The task was to find the biaxial strain in its plane that brought the effective electron mass of MoS2 (single layer) to 0.46 mₑ, within 0.01 mₑ. Each run was an LDA calculation done in VASP. We could only run calculations at 0, +1.5, +3 and +4.5 %, so we limited the search to these settings.

At +3 %, the first calculation gave 0.38 mₑ.

The result was too low. With only one point we could not know which way to go, so a second run at 0 % followed. It gave 0.46 mₑ.

That was close enough, and the search ended here.